## Ti2O (CdI2 type): search over pressure for a target c-axis product of resistivity and mean free path

Question for this entry: at which pressure does the c-axis product of resistivity and mean free path of Ti2O (CdI2 type) come to 10.432 ×10⁻¹⁶ Ω m² (within 0.003 ×10⁻¹⁶ Ω m²)? I answer it with PBEsol runs in VASP. Runs are possible at 0, 2, 4 and 6 GPa and at no other setting.

First setting tried: 0 GPa. Result: 10.562 ×10⁻¹⁶ Ω m². My starting point was already at the end of the range, and the result there was too high. That leaves only one direction to go, so the next run was 2 GPa, which gave 10.521 ×10⁻¹⁶ Ω m². The last two runs, joined by a straight line, point to about 6.3 GPa. The closest I can take is 6 GPa, which gives 10.431 ×10⁻¹⁶ Ω m². That matches 10.432 ×10⁻¹⁶ Ω m² within tolerance. Done.